Target: an effective electron mass of 0.96 mₑ, within 0.03 mₑ, among 10 crystals of space group R-3m. Each candidate is calculated separately with WC in FLEUR. These runs start from structures that r2SCAN had already relaxed. For each candidate, the minimum direct gap from earlier calculations is as follows.

| candidate | minimum direct gap (eV) |
|---|---|
| LaTlSe2 | 2.0 |
| ScInS2 | 1.2 |
| YSc2GaN4 | 1.4 |
| Mg2TeSe | 1.3 |
| LaTlTe2 | 1.7 |
| HfTiO4 | 1.8 |
| NaGaSe2 | 0.9 |
| LaTlS2 | 2.5 |
| YGaN2 | 1.8 |
| AlIn3N4 | 0.8 |

Earlier results for crystals of space group R-3m show that those with a larger minimum direct gap mostly have a larger effective electron mass as well. That guides which candidate to try.

First candidate: Mg2TeSe. Its effective electron mass comes out at 0.24 mₑ. Too low. Going to a larger minimum direct gap, I picked LaTlSe2 (2.0 eV), which gives 1.35 mₑ. Too high. Going to a smaller minimum direct gap, I picked YSc2GaN4 (1.4 eV), which gives 0.31 mₑ. The result is below the target, so the next candidate should have a larger minimum direct gap. HfTiO4 has 1.8 eV and comes out at 0.98 mₑ. That matches the target of 0.96 mₑ, and the search is done after four runs.